**Finding a crystal with a wanted density among crystals of the CsCl type**

In this example, the question is which of 13 crystals of the CsCl type has a density of 9.28 g/cm³, within 0.40 g/cm³. We calculate the density for one candidate at a time, using LDA in VASP 6.6.1.

Before starting, here is the mean atomic mass of each candidate, which is already known.

| candidate | mean atomic mass (u) |
|---|---|
| CaLa | 89.49 |
| LiH | 3.97 |
| YAu | 142.94 |
| KCl | 37.27 |
| BAs | 42.87 |
| ScPt | 120.02 |
| HfRu | 139.78 |
| ScZn | 55.17 |
| CaSe | 59.52 |
| CaO | 28.04 |
| MnS | 43.50 |
| TlS | 118.22 |
| MgTl | 114.34 |

Since earlier results for crystals of the CsCl type show that a higher mean atomic mass mostly comes with a higher density, the mean atomic mass gives us a hint about where to look. The first candidate is YAu, and its density comes out as 10.92 g/cm³. Because the result is too high, we choose ScPt, whose mean atomic mass of 120.02 u is lower. Its result is 11.77 g/cm³. This time the rule of thumb did not hold: ScPt took us further from the target. Clearly the mean atomic mass is not the only factor, so we go on. Because the result is too high, we choose CaLa, whose mean atomic mass of 89.49 u is lower. Its result is 4.15 g/cm³. A straight line through the last two results puts the target at a mean atomic mass of about 110.04 u. Among the crystals left, MgTl comes nearest (114.34 u), and it gives 8.39 g/cm³. Next, we draw a straight line through the last two results. It meets the target near a mean atomic mass of 119.56 u, so we take TlS, the closest remaining candidate at 118.22 u, and get 9.36 g/cm³. This is the crystal we were looking for, so the search is finished.